**Finding the biaxial strain in the (001) plane that gives Si2SnO6 (C222) the wanted strain normal to the plane**

Question: at which biaxial strain in the (001) plane does Si2SnO6 (C222) reach a strain normal to the plane of 1.123 %, to within 0.200 %? The answer comes from MACE-MPA-0 calculations run in MACE. Runs exist for -1.6, -0.8, +0.8 and +1.6 % and for no other settings.

The first run, at -1.6 %, gives 2.208 %. The value so far is too high. Since a crystal that is stretched in a plane usually gets thinner across it, the next setting to try is +0.8 %, which gives -1.122 %. The last two points, joined by a straight line, hit the target at about -0.82 %. At -0.8 %, the nearest setting on offer, the result is 1.120 %. That is within the tolerance, so the search stops here.

All runs mentioned so far are collected below, in the order they were carried out.

| strain (%) | normal strain (%) |
|---|---|
| -1.6 | 2.208 |
| 0.8 | -1.122 |
| -0.8 | 1.120 |